# Which pressure gives AlGa3O6 (Cm) the wanted mean nearest-neighbour distance

The aim is the pressure at which the mean nearest-neighbour distance of AlGa3O6 (Cm) comes to 1.855 Å, within 0.002 Å. The runs use PBE in SIESTA. No setting other than 0, 2.5, 5, 7.5 and 10 GPa can be run.

Starting at 7.5 GPa, the value is 1.862 Å.

So far the result is too high. Because pressure usually brings the atoms closer together, the search moves to 10 GPa. The result there is 1.855 Å. The value falls within the tolerance, and no further runs are needed.